# Target maximum zone-centre vibration frequency for Zn4TeSe2S (P-42m): search over share of Zn replaced by Cd

At which share of Zn replaced by Cd does the maximum zone-centre vibration frequency of Zn4TeSe2S (P-42m) come to 262.13 cm⁻¹, within 0.30 cm⁻¹? Calculations with PET-OMAD-S in UPET are used to answer this. Calculations are available only at the following settings: 25, 50, 75 and 100 %.

At 50 %, the first run yields 263.04 cm⁻¹.
The value is too high. One run does not indicate the direction, so a second run follows at 100 %, giving 248.68 cm⁻¹.
With the target between the results at 50 % and 100 %, 75 % is chosen next. The result is 262.28 cm⁻¹.
The deviation from the target is within the tolerance. The search therefore ends.